Here are 8 crystals that contain cobalt. We want one whose minimum direct gap comes to 0.41 eV, within 0.03 eV. Candidates are calculated one after another with PBE in GPAW 26.7.0. These calculations start from structures relaxed with PBEsol. For every candidate, the mean atomic mass is already known:

```
candidate         mean atomic mass (u)
InCo3SnS2 (R-3m)                    68
AlCoO3 (R-3)                        27
LiCoO2 (R-3m)                       24
CoAgO2 (R-3m)                       50
LiCoO2 (P6_3mc)                     24
InCo3PbS2 (R-3m)                    80
NaCo2AgO4 (C2/m)                    39
CaZrCo2O6 (R32)                     35
```

Earlier results for crystals that contain cobalt show a pattern. Those with a higher mean atomic mass mostly have a smaller minimum direct gap. That helps steer the search.

1. The search opens with CoAgO2. Its minimum direct gap is 0.55 eV.
2. That is too high, so the next candidate should have a higher mean atomic mass. The choice is InCo3SnS2, whose mean atomic mass is 68 u. It gives 0.43 eV.

That makes this crystal the answer. It took two runs to find it.